### Screening films that contain yttrium for a target ionisation energy

This study searches among 13 films that contain yttrium for one with an ionisation energy of 7.602 eV, to within 0.100 eV, calculating candidates one by one with PBE in CP2K. Previous calculations supply the band gap of all candidates, as shown in the table below.

| candidate | crystal structure | film | band gap (eV) |
|---|---|---|---|
| YAl6In2N9(11-20) | – | 10 Å, Y at the surface | 1.5 |
| LuYSe2F2(11-20) | R-3m | 6.1 Å | 1.9 |
| YBiO3(11-20) | P3m1 | 5.6 Å | 2.3 |
| LaLu2YO6(11-20) | – | 8 Å, Y at the surface | 2.6 |
| LuYO3(11-20) | P3m1 | 7.2 Å | 2.7 |
| Li3YBi2(10-10) | P-3m1 | 8.1 Å | 0.3 |
| YScAlN3(001) | – | 13 Å, Y at the surface | 0.3 |
| YCuO2(11-20) | R-3m | 7.0 Å | 2.2 |
| Y2Te2O(11-20) | P-6m2 | 6.0 Å | 0.7 |
| YAlO3(11-20) | R-3c | 5.3 Å | 4.0 |
| YScIn2N4(010) | – | 9 Å, Y at the surface | 1.4 |
| YTaO4(010) | P2_1/c | 4.9 Å | 4.3 |
| Y2ScAlN4(11-20) | R3m | 6.6 Å | 1.3 |

In earlier results for films that contain yttrium, candidates with a larger band gap have mostly had a higher ionisation energy. This is used here to narrow the choice. The first calculation, for YScAlN3(001), yields an ionisation energy of 1.730 eV. To raise the value toward the target, we move to a larger band gap with YAlO3(11-20), whose band gap is 4.0 eV. Its result is 6.365 eV. The result lies below the target, so the next choice is YTaO4(010), with a larger band gap of 4.3 eV. This gives 7.625 eV. This is the crystal the search was looking for, so no further candidates need to be checked.